Among 8 crystals of space group C2/m, we look for one with a mean nearest-neighbour distance of 2.2296 Å, to within 0.0090 Å. Candidates are calculated one after another with PBEsol in VASP.

The table below lists the mean atomic mass of every candidate, known beforehand.

```
candidate    mean atomic mass (u)
Na2CoNiO4                    28.5
Zr5WN6                       60.3
TiNb4CN4                     48.8
Ti7C2N5                      30.7
Sc6GaInN8                    35.4
Pb6Te2SeS3                  139.5
Y2ScAl2InN6                  39.6
Sn2SO5                       43.7
```

Earlier results for crystals of space group C2/m show that those with a higher mean atomic mass mostly have a larger mean nearest-neighbour distance. This guides the choice of the next candidate.

1. Starting with Sc6GaInN8, the mean nearest-neighbour distance comes out as 2.1869 Å.
2. Too low, so we move to a higher mean atomic mass. For Y2ScAl2InN6, with 39.6 u, the result is 2.1961 Å.
3. The value falls short of the target. A crystal with a higher mean atomic mass is next, TiNb4CN4 with 48.8 u, and it gives 2.1473 Å.
4. The rule of thumb fails for TiNb4CN4, whose result moved away from the target. The mean atomic mass is therefore not the only thing that counts. Being below the target, this result leads us to Zr5WN6, which has a higher mean atomic mass of 60.3 u. The calculation returns 2.2334 Å.

That meets the tolerance. The search ends here after four runs.